This search goes through 13 crystals that contain silicon one at a time, calculating the formation energy with vdW-DF-cx in SIESTA, until one reaches -1.00 eV/atom within 0.09 eV/atom. The table gives the volume per atom of each candidate, taken from earlier calculations.

| candidate | volume per atom (Å³) |
|---|---|
| Mg2Zn2SiSnO8 (Imm2) | 10.8 |
| TiCo6Si2Ge4 (P-6m2) | 12.4 |
| Si4GeC (P3m1) | 17.6 |
| SiSn3O8 (R-3) | 10.5 |
| TaWSi (P3m1) | 16.5 |
| ZrTi3Si4 (Pm) | 15.5 |
| SiC (P6_3mc) | 10.6 |
| Ti3NbSi4 (Pm) | 14.9 |
| HfZn4Si2GeN8 (P1) | 11.4 |
| HfNiSi (half-Heusler) | 15.9 |
| NaSi (rock salt) | 25.3 |
| NaSi (C2/c) | 23.6 |
| Si3GeSnC3 (R3m) | 14.3 |

Going by earlier results for crystals that contain silicon, candidates with a larger volume per atom should mostly have a higher formation energy, so the choice is made on that basis.

The search starts with Mg2Zn2SiSnO8, giving -2.22 eV/atom. That is too low, so next is a crystal with a larger volume per atom: Si4GeC, at 17.6 Å³. It gives 0.36 eV/atom. The last two results, taken on a straight line, point to a volume per atom near 14.0 Å³. Next is Si3GeSnC3, closest at 14.3 Å³. It gives 0.01 eV/atom. The value is too high, so the next candidate, HfZn4Si2GeN8, has a smaller volume per atom (11.4 Å³). It yields -0.97 eV/atom. That identifies the crystal sought, and no further candidates are needed.